For MgF2 (rutile), the question was at which pressure its mean nearest-neighbour distance would equal 1.92 Å, to within 0.01 Å. Runs with PBEsol in VASP 6.6.1 were made to answer it. The calculations were restricted to the settings 0, 3, 6 and 9 GPa, and no other values were accessible.

The first value obtained, at 0 GPa, was 1.98 Å.

At this stage the result was too high. It is known that pressure usually brings the atoms closer together, so the search moved to 3 GPa. There the value was 1.96 Å.

Drawing a straight line through the last two results placed the target near 9.0 GPa. The closest setting available was 9 GPa, and it gave 1.92 Å.

This met the target within the tolerance, which concluded the search.